The search covers 11 crystals that contain carbon. For each candidate, Quantum ESPRESSO calculates the density with PBEsol. The target is 5.0 g/cm³, with a tolerance of 0.4 g/cm³. The mean atomic mass of every candidate is already known and is listed below.

```
candidate   structure  mean atomic mass (u)
Ti2C             R-3m                 35.91
Hf3Mo3CN5        P2/m                 75.45
Si3Sn4C          P3m1                 71.39
LiInC12        P6/mmm                 18.99
WSiC2          Pmc2_1                 58.99
Nb2VC3           Immm                 45.46
TaC              P3m1                 96.48
Si4C              R3m                 24.87
Ga2InAu3C3      P-62m                 97.91
ZrTi2C3          Immm                 37.17
Sc3GeC2      P6_3/mmc                 38.59
```

Earlier results for crystals that contain carbon show that those with a higher mean atomic mass mostly have a higher density. This guides the choice of candidates. The search starts with Ga2InAu3C3. The result is 10.3 g/cm³. The value exceeds the target. A crystal with a lower mean atomic mass is chosen next: WSiC2, at 58.99 u. It gives 9.0 g/cm³. The result lies above the target. The search moves to a lower mean atomic mass. The next candidate is Si4C, with 24.87 u. It yields 2.6 g/cm³. A straight line through the last two results puts the target at a mean atomic mass of about 37.66 u. Among the remaining candidates, ZrTi2C3 comes nearest, at 37.17 u. It gives 5.7 g/cm³. The last two results define a straight line in mean atomic mass. This line meets the target near 34.39 u. Ti2C is nearest to that, at 35.91 u, and gives 4.6 g/cm³. This crystal is the one that was looked for. The search ends here.